Among 11 crystals of space group Cm, one is sought whose band gap equals 4.34 eV to within 0.20 eV. Candidates are calculated in turn with SCAN, using VASP 6.6.1. The crystal structures had previously been relaxed with r2SCAN, and these calculations were made on the relaxed structures. As a guide, the table below gives the mean atomic mass, which is known for every candidate:

| candidate | mean atomic mass (u) |
|---|---|
| ScAl3N4 | 22.74 |
| Y2Sc3Al3N8 | 31.61 |
| AlGaAsP | 50.65 |
| In2PN | 68.66 |
| GaAl3N4 | 25.84 |
| AlIn3N4 | 53.43 |
| AlIn3As4 | 83.89 |
| InBN2 | 38.41 |
| Al2PN | 24.74 |
| AlIn3P4 | 61.92 |
| Al2In4Sb3As3 | 91.94 |

The selection is guided by a trend found earlier for crystals of space group Cm: those with a higher mean atomic mass tend to have a smaller band gap. The first candidate is Al2In4Sb3As3, for which the band gap comes out as 0.00 eV. This is too low, so a crystal with a lower mean atomic mass is taken next: ScAl3N4, whose mean atomic mass is 22.74 u. It gives 4.33 eV. This value agrees with the target of 4.34 eV within the tolerance, so this crystal is the one sought.